The task is to find, among 10 crystals of space group P321 that contain oxygen, a crystal whose lattice parameter a is 5.0711 Å. A deviation of 0.0100 Å is allowed. The calculations use PBEsol in GPAW, one crystal after another. Each candidate comes with a known mean atomic mass, shown in the table.

```
candidate  mean atomic mass (u)
SnSiO4                     35.1
SiCO4                      17.3
HfGeO4                     52.5
SiGeO4                     27.5
GeSnO4                     42.6
TiSiO4                     23.3
Si3GeO8                    23.7
ZrSiO4                     30.6
TiGeO4                     30.7
HfSiO4                     45.1
```

Among crystals of space group P321 that contain oxygen, a higher mean atomic mass mostly goes with a larger lattice parameter a. This is known from earlier results, and it guides our choice.

We start with SiCO4. The result is 4.4280 Å.

The result lies below the target. So we turn to HfSiO4, which has a higher mean atomic mass of 45.1 u. Its value is 5.3556 Å.

A linear estimate from the last two results gives a mean atomic mass of about 36.6 u. Among the crystals left, SnSiO4 is nearest, at 35.1 u. There we get 5.3356 Å.

The value is above the target. The next candidate should have a lower mean atomic mass. We take Si3GeO8, whose mean atomic mass is 23.7 u. The result is 5.0667 Å.

This crystal meets the target of 5.0711 Å. We stop after four runs.